Screening crystals that contain lithium for a target effective hole mass

I was looking for one among 13 crystals that contain lithium with an effective hole mass of 2.113 mₑ, to within 0.100 mₑ. Each candidate was calculated in turn in VASP using r2SCAN. I used structures that had been relaxed beforehand with PBEsol.

Earlier calculations had given the band gap for every candidate, listed below.

```json
[
  {"candidate": "Na5Li3Te4", "structure": "P-43m", "band gap (eV)": 3.043},
  {"candidate": "Li2PdH4", "structure": "I4/mmm", "band gap (eV)": 1.533},
  {"candidate": "LiSbTeO", "structure": "R3m", "band gap (eV)": 0.911},
  {"candidate": "LiSbSO", "structure": "R3m", "band gap (eV)": 1.713},
  {"candidate": "Li4TaNbVBiO12", "structure": "R3", "band gap (eV)": 1.957},
  {"candidate": "Li3SbO4", "structure": "I4/mmm", "band gap (eV)": 2.456},
  {"candidate": "NaLiTa2Ge2O10", "structure": "C2", "band gap (eV)": 3.967},
  {"candidate": "LiCoSeO", "structure": "R3m", "band gap (eV)": 1.128},
  {"candidate": "Na3LiAl4O8", "structure": "C2", "band gap (eV)": 4.560},
  {"candidate": "Sr6Li2SbAsO12", "structure": "R-3", "band gap (eV)": 3.770},
  {"candidate": "Li4YNbN4", "structure": "P2/m", "band gap (eV)": 1.242},
  {"candidate": "LiInTe2", "structure": "P3m1", "band gap (eV)": 0.356},
  {"candidate": "Cs2LiInCl6", "structure": "P4/mmm", "band gap (eV)": 1.459}
]
```

I relied on a trend seen in earlier results for crystals that contain lithium: a larger band gap mostly came with a larger effective hole mass. My first pick was Li4YNbN4, with a result of 0.531 mₑ. The result was below the target, so the next candidate needed a larger band gap. I chose Na5Li3Te4 (3.043 eV), which gave 0.668 mₑ. The result fell short, so the next pick was Na3LiAl4O8, which has a larger band gap (4.560 eV). That gave 2.526 mₑ. Joining the last two results with a straight line gave about 4.223 eV for the band gap needed. I picked NaLiTa2Ge2O10 (3.967 eV), the nearest one left, and got 4.517 mₑ. The step to NaLiTa2Ge2O10 led away from the target, against expectation, so the band gap did not tell the whole story. The search continued. Since the value was too high, I went for Sr6Li2SbAsO12, with a smaller band gap of 3.770 eV. It came out at 2.112 mₑ. The result was within the tolerance, so the search among the crystals ended here after five runs.